The question is at which strain along [001] under uniaxial stress the minimum direct gap of Si2Ge (I-4m2) reaches 0.38 eV, within 0.02 eV. This can be answered with calculations using PBE in VASP 6.6.1. Only the following settings can be run: -2, -1, 0, +1 and +2 %.

I started at +2 %, which gives 0.71 eV. The first run used a setting at one end of the range, and its value came out too high. That leaves only the settings on one side, so the next run uses +1 %. It gives 0.66 eV.

Still short of the target, though moving the right way, so I continued to 0 %, which gives 0.62 eV. The direction was right, but the step was too short. At −2 % the result is 0.38 eV. This result is close enough to 0.38 eV, and the search ends after four runs.